# Adjusting biaxial strain in the (100) plane to reach a target minimum direct gap in Zn3Se2S (Cmc2_1)

Calculations at the PBEsol level in Quantum ESPRESSO are used here to find at which biaxial strain in the (100) plane the minimum direct gap of Zn3Se2S (Cmc2_1) equals 1.599 eV, within 0.006 eV. The available settings are -4.5, -3, -1.5 and 0 %, and runs at settings in between are not possible.

Starting at 0 %, the calculation gives 1.557 eV. Too low at the extreme setting means the remaining settings are all on one side. The next run uses -3 % and returns 1.641 eV. From the last two runs, a straight line puts the target at about -1.5 %. Closest to that is -1.5 %, with a result of 1.603 eV. Being within the tolerance, this result concludes the search.